# Finding a crystal with a wanted band gap among crystals that contain indium

We want to find, among 16 crystals that contain indium, one with a band gap of 1.42 eV give or take 0.06 eV. Each candidate is calculated in turn using VASP with revTPSS. The structures used here were relaxed beforehand with r2SCAN.

For every candidate the mean atomic mass is known in advance, as shown here.

\begin{tabular}{lrr}
\hline
candidate & structure & mean atomic mass (u) \\
\hline
YSc2In2N5 & R-3m & 47.85 \\
In3Ge2BiTe8 & Pm & 122.82 \\
InP & P4\_2/mnm & 72.90 \\
Zr2InAgO6 & I-42m & 50.11 \\
Mg3InAg4 & R-3m & 77.40 \\
In5As2P2N & R3m & 79.99 \\
InAg & Pm & 111.34 \\
AlGa2In2Sb5 & R3m & 100.49 \\
ScAl2InN4 & P3m1 & 33.72 \\
In3AsP2 & Imm2 & 80.22 \\
Al2In4SbP5 & Cm & 65.82 \\
Cs2InAgBr6 & Fm-3m & 96.79 \\
InTlTe2 & I4/mcm & 143.60 \\
In3Sb2As & Imm2 & 110.48 \\
Al3Ga2InP6 & Pm & 43.42 \\
GaIn6As6P & R3m & 88.51 \\
\hline
\end{tabular}

In earlier results for crystals that contain indium, the band gap was mostly smaller where the mean atomic mass was higher. We use that to pick the next candidate.

The first candidate is Mg3InAg4, and its band gap comes out at 0.00 eV.

That is too low, so we move to a crystal with a lower mean atomic mass: ScAl2InN4, at 33.72 u. It gives 1.60 eV.

A straight line through the last two results puts the target at a mean atomic mass of about 38.63 u. Of the candidates left, Al3Ga2InP6 comes nearest with 43.42 u, and it gives 1.43 eV.

The result lies within the tolerance, which makes this crystal the answer.